# Finding a crystal with a target formation energy among crystals of space group P6_3/mmc

The task is to find which of 9 crystals of space group P6_3/mmc has a formation energy of -0.77 eV/atom, within 0.03 eV/atom. The formation energy is calculated for one candidate at a time with r2SCAN in VASP. Earlier calculations have already provided the mean nearest-neighbour distance of these candidates. They are listed here.

\begin{tabular}{lr}
\hline
candidate & mean nearest-neighbour distance (Å) \\
\hline
Li2S & 2.29 \\
SrGaSn & 2.94 \\
Nb2FeCo3 & 2.50 \\
InI & 3.43 \\
LiSe & 2.58 \\
Li2HgPb & 2.89 \\
Hf2SnC & 2.47 \\
LaAlAu & 2.87 \\
KS & 3.15 \\
\hline
\end{tabular}

To choose the next candidate, the workflow relies on earlier results for crystals of space group P6_3/mmc: in these, a larger mean nearest-neighbour distance mostly comes with a higher formation energy.

For the first candidate, Li2S, the calculation gives -1.36 eV/atom. The target lies above this result, so the search continues with LaAlAu, which has a larger mean nearest-neighbour distance of 2.87 Å. It yields -0.77 eV/atom. This is the crystal the search was looking for.